Among 14 crystals of space group Immm, the one sought has a volume per atom of 14.68 Å³, allowing 0.80 Å³. Its volume per atom is obtained candidate by candidate with vdW-DF-cx in SIESTA.

For every candidate the mean atomic mass is already available:

| candidate | mean atomic mass (u) |
|---|---|
| PtGe2Te3 | 121 |
| ZrTa2C3 | 82 |
| Hf3GaN2 | 106 |
| TiVSi2 | 39 |
| Ti2NbN3 | 38 |
| Hf3AlN2 | 98 |
| Ge2SnTe3 | 108 |
| HfGeSn2O8 | 51 |
| NbCr2N3 | 40 |
| La3Si2N3O4 | 48 |
| Ca2PdO3 | 39 |
| Zr2NbN3 | 53 |
| Cs3BrCl2 | 92 |
| Ge2PbTe3 | 123 |

Within crystals of space group Immm, earlier results link a higher mean atomic mass to a larger volume per atom in most cases, which guides the choice of candidates. ZrTa2C3 comes first. Its volume per atom is 11.56 Å³. Since the result falls short of the target, Hf3AlN2 follows, its mean atomic mass being higher at 98 u. The result is 14.68 Å³. With this result, the crystal sought has been found, and the search stops after two runs.